For Ba2SrPbO (P4/mmm), the mean nearest-neighbour distance should be 2.8801 Å, within 0.0010 Å. Which biaxial strain in the (001) plane gives this? PBEsol calculations in VASP 6.6.1 are used to find out. We can run the calculation at 0, +1.2, +2.4 and +3.6 % only.

We begin at 0 % and get 2.8760 Å. The result is too low. Recall that stretching a crystal usually moves its atoms apart. We therefore try +1.2 % and get 2.8805 Å. The result is close enough to 2.8801 Å. The search ends after two runs. Between the runs, the value would be exactly 2.8801 Å at about +1.09 %.